Here the search runs over 13 crystals that contain arsenic. The aim is a longitudinal speed of sound of 5.384 km/s, within 0.100 km/s, and each candidate is calculated separately with PET-OMat-S in UPET.

The following table gives, for each candidate, the volume per atom obtained in earlier calculations.

| candidate | volume per atom (Å³) |
|---|---|
| Al5GaSb3As2P (Pm) | 26.24 |
| InAs (rock salt) | 23.76 |
| CrMoAs4 (P2/m) | 18.35 |
| GaInBiAs (R3m) | 31.55 |
| Al2B3As5 (R3m) | 17.61 |
| InBAsP (Ima2) | 19.40 |
| Ca2Hg2SbAs (P4mm) | 31.51 |
| Al2In3Bi2As3 (R3m) | 31.05 |
| Al2Ga3As2P3 (R3m) | 21.95 |
| CsCu4As3 (P4/mmm) | 21.05 |
| Lu2VAsO8 (I-4m2) | 12.95 |
| Ga2In3Sb4As (Imm2) | 32.48 |
| AlInTlAs3 (Cm) | 28.10 |

For crystals that contain arsenic, previous results indicate that the volume per atom and the longitudinal speed of sound tend to move in opposite directions, those with a larger volume per atom mostly having a lower longitudinal speed of sound. We use this to pick candidates. The search starts with GaInBiAs. Its longitudinal speed of sound is 3.391 km/s. Too low. Following the rule of thumb, we choose CsCu4As3, whose volume per atom of 21.05 Å³ is smaller, and find 3.166 km/s. Contrary to the rule of thumb, CsCu4As3 lies further from the target. Evidently the volume per atom is not the whole story, and we continue. Since the value is too low, the next candidate is Lu2VAsO8, with a smaller volume per atom of 12.95 Å³. Its result is 5.753 km/s. This is too high, so the next candidate should have a larger volume per atom: Al2B3As5, with a volume per atom of 17.61 Å³. It gives 6.195 km/s. With Al2B3As5 the value moved the wrong way. The volume per atom guides the search, but it does not decide everything, and we carry on. To bring the value down, we move to a larger volume per atom and take InBAsP, at 19.40 Å³. The calculation gives 5.302 km/s. The result meets the target of 5.384 km/s within the tolerance, and this crystal is the one sought.